Among 8 crystals of space group I-42d that contain tellurium, we look for an elastic constant C13 of 27.45 GPa within 2.00 GPa. Candidates are run one after another with PBEsol in Quantum ESPRESSO 7.5.

The table below lists the formation energy for each candidate, as known from earlier calculations.

```
candidate  formation energy (eV/atom)
AlAgTe2                       -0.2825
Be2TeSe                       -0.5541
Al2TeC                        -0.1505
LiGaTe2                       -0.5744
MgCdTe2                       -0.5925
Mg2TeSe                       -1.0073
B2TeC                          0.4409
AlCuTe2                       -0.2751
```

Among crystals of space group I-42d that contain tellurium, a higher formation energy has mostly gone with a higher elastic constant C13 in earlier results, and the search uses this as a guide.

The first candidate is AlCuTe2, with an elastic constant C13 of 47.21 GPa. The value lies above the target. Next is LiGaTe2, whose formation energy of -0.5744 eV/atom is lower, and it gives 26.27 GPa. This crystal is the one sought, so the search ends after two runs.